# Locating the pressure at which FeNi (P4/mmm) attains a given minimum optical phonon frequency

Using VASP with PBEsol, we determine the pressure at which the minimum optical phonon frequency of FeNi (P4/mmm) comes to 220.02 cm⁻¹, allowing a tolerance of 1.00 cm⁻¹. Runs are limited to 0, 5, 10 and 15 GPa, and no intermediate settings are available.

We begin at 0 GPa, which gives 212.12 cm⁻¹. A value that is too low at the outermost setting leaves only one direction for the search. The next run therefore used 5 GPa, and the value obtained was 219.95 cm⁻¹. This agrees with the target of 220.02 cm⁻¹ within the tolerance, and the search ends after two runs.